At which biaxial strain in its plane does the band gap of Bi3SbTe6 (single layer) reach 0.975 eV, within 0.020 eV? Calculations with PBE in VASP answer this question. The crystal structures were relaxed with PBEsol before these calculations. Runs are restricted to -2.4, -1.2, 0, +1.2 and +2.4 %, and no intermediate settings can be computed.

Starting at 0 %, the calculation yields 0.886 eV. This is below the target, and one run does not show which way to go, so a second run is made at −2.4 %. It gives 1.053 eV.

A straight line through the last two runs reaches the target at about −1.3 %. The nearest available setting is −1.2 %, which gives 0.986 eV. This lies within the tolerance, and the search ends here.